The question addressed here is which strain along [110] under uniaxial stress brings the minimum direct gap of BaSnF4 (P4/nmm) to 3.475 eV, to within 0.010 eV, and it is answered by a series of PBE+D3(BJ) calculations with VASP 6.6.1. The setup permits computations at 0, +1, +2 and +3 %, and no further settings are included in the series.

A first calculation at 0 % gives a value of 3.545 eV.

With the first run placed at the outermost setting and its result above the target, every remaining candidate lies on one side. The next step is +1 %, and it gives 3.477 eV. This lies within the tolerance around the target of 3.475 eV, so the search ends here after two runs.